**Finding a crystal with a chosen density among crystals of space group P2_1/m**

Which of 12 crystals of space group P2_1/m has a density of 4.72 g/cm³, within 0.20 g/cm³? To answer this, the density is calculated for one candidate at a time with PBEsol in VASP.

The search is guided by the mean atomic mass, known for all candidates and given below.

| candidate | mean atomic mass (u) |
|---|---|
| TiSnO3 | 42.91 |
| Si2GeSn | 61.88 |
| MgSn2O3 | 51.62 |
| La2Si2O7 | 40.54 |
| TiVSi4 | 35.19 |
| BaCSNCl | 46.17 |
| LaCBrN2 | 51.77 |
| Sc2Si2O7 | 23.46 |
| Ag2CO3 | 45.96 |
| TiVO4 | 27.13 |
| Pd4SiGe3 | 83.96 |
| PdIrSi2 | 88.70 |

The choice is guided by earlier results for crystals of space group P2_1/m: within that group, those with a higher mean atomic mass mostly show a higher density.

For TiVSi4, the first candidate, the density comes out at 4.39 g/cm³.

This is too low, so the next candidate has a higher mean atomic mass: La2Si2O7, with 40.54 u. It gives 4.61 g/cm³.

The search therefore ends here, after two runs, with this crystal as the answer.